Among 10 crystals that contain calcium, the search looks for a Young's modulus of 111 GPa, within 4 GPa. Each candidate is calculated in turn with MACE-MPA-0 in MACE 0.3.16.

Known mean nearest-neighbour distance of the candidates, from earlier calculations, is listed below.

<table>
<tr><th>candidate</th><th>mean nearest-neighbour distance (Å)</th></tr>
<tr><td>CaTaB4C4 (P4/m)</td><td>1.72</td></tr>
<tr><td>CaNbSO2 (P4/mmm)</td><td>2.27</td></tr>
<tr><td>CaNbNO2 (P4mm)</td><td>2.03</td></tr>
<tr><td>CaMg2Ni3H9 (P-3m1)</td><td>1.83</td></tr>
<tr><td>CaRu2PbO6 (Imm2)</td><td>2.10</td></tr>
<tr><td>CaMn4ZnSe8 (F-43m)</td><td>2.57</td></tr>
<tr><td>CaAlCd (P-62m)</td><td>2.97</td></tr>
<tr><td>CaZn2Cd3O6 (P3m1)</td><td>2.12</td></tr>
<tr><td>CaMn2Se4 (spinel)</td><td>2.64</td></tr>
<tr><td>CaPbC2O6 (R-3)</td><td>1.54</td></tr>
</table>

Earlier results for crystals that contain calcium show that those with a larger mean nearest-neighbour distance mostly have a lower Young's modulus. This guides the choice here.

For CaMn4ZnSe8, the first candidate, the result is 28 GPa.

Too low. Next comes CaMg2Ni3H9, with a smaller mean nearest-neighbour distance of 1.83 Å, giving 109 GPa.

That matches the target of 111 GPa, so this is the crystal sought. The search ends after two runs.